## Selection of a crystal by Young's modulus from crystals that contain cadmium

To find which of 15 crystals that contain cadmium reaches a Young's modulus of 90.58 GPa to within 2.00 GPa, candidates were calculated in turn using Stillinger-Weber as implemented in LAMMPS 22 Jul 2025. Values of the mean nearest-neighbour distance from earlier calculations are available for all candidates and are given in the table.

| candidate | structure | mean nearest-neighbour distance (Å) |
|---|---|---|
| ZnCd3Se2S2 | Pmm2 | 2.4828 |
| Cd4Hg2Se5S | P3m1 | 2.5978 |
| Zn3Cd5Se7S | R3m | 2.5164 |
| Zn2Cd2HgSe4S | Cm | 2.4923 |
| Cd2SeS | I-42d | 2.5558 |
| CdHg5Te3S3 | P3m1 | 2.6145 |
| Cd6Te2SeS3 | Cm | 2.5907 |
| ZnCd3HgSe5 | Cc | 2.5444 |
| Cd3HgSeS3 | P3m1 | 2.5375 |
| ZnCd2Se2S | I-4m2 | 2.5035 |
| Cd5TeSe3S | Pm | 2.6053 |
| Cd2HgSeS2 | I-4m2 | 2.5501 |
| Zn2Cd4TeS5 | P3m1 | 2.4630 |
| Cd2Hg3Te4Se | C2 | 2.7174 |
| CdHg2Te2S | Imm2 | 2.6779 |

The choice was guided by earlier results for crystals that contain cadmium, in which a larger mean nearest-neighbour distance usually accompanied a lower Young's modulus. The first candidate is Cd2Hg3Te4Se, whose Young's modulus comes out as 46.65 GPa. As the value is below the target, Zn3Cd5Se7S is chosen next for its smaller mean nearest-neighbour distance of 2.5164 Å, and it gives 79.59 GPa. Too low a value calls for a smaller mean nearest-neighbour distance, so Zn2Cd4TeS5, with 2.4630 Å, follows and gives 98.17 GPa. A linear estimate from the two latest results places the target near a mean nearest-neighbour distance of 2.4848 Å. The nearest remaining crystal is ZnCd3Se2S2 (2.4828 Å), which yields 90.82 GPa. The target is reached by ZnCd3Se2S2, whose value is 90.82 GPa.